Target: lattice parameter c of ZrSnS4 (P2/m) equal to 6.3342 Å within 0.0030 Å, varying pressure. Method LDA, code VASP 6.6.1. Only 0, 0.5, 1, 1.5 and 2 GPa can be run, and nothing in between.

First run, at 0 GPa: 6.3765 Å. Current result: too high. Pressure usually shortens the lattice parameters, so the correction points one way, and 1 GPa is the next run. It gives 6.3470 Å. The last two runs, joined by a straight line, reach the target at roughly 1.43 GPa. At 1.5 GPa, the nearest possible setting, the result is 6.3329 Å. That is close enough to 6.3342 Å to be within the tolerance, so no further runs are needed.